Locating the pressure at which LaHf3Bi5 (P-62m) reaches a target volume per atom

We search for the pressure at which the volume per atom of LaHf3Bi5 (P-62m) reaches 37.076 Å³ within 0.300 Å³, using PET-OMat-S calculations in UPET 0.3.1. The available settings are limited to 0, 1.5, 3 and 4.5 GPa.

The first run, at 0 GPa, gives 40.829 Å³. We know that pressure lowers the volume per atom. As the present value is too high, the search continues with 1.5 GPa and obtains 39.269 Å³. A linear estimate from the last two runs places the target near 3.6 GPa. We run the closest available setting, 3 GPa, and obtain 37.897 Å³. From a straight line through the two most recent runs, the target lies at roughly 3.9 GPa. At 4.5 GPa, the closest available setting, we find 36.570 Å³. The search ends without a match. The neighbouring settings 3 GPa and 4.5 GPa bracket the target of 37.076 Å³, yet both results lie outside the tolerance. 4.5 GPa comes closest, at 36.570 Å³, and a straight line between the two results crosses the target near 3.9 GPa.

The table below lists all runs described above in the order in which we performed them.

\begin{tabular}{lr}
\hline
pressure (GPa) & volume per atom (Å³) \\
\hline
0 & 40.829 \\
1.5 & 39.269 \\
3 & 37.897 \\
4.5 & 36.570 \\
\hline
\end{tabular}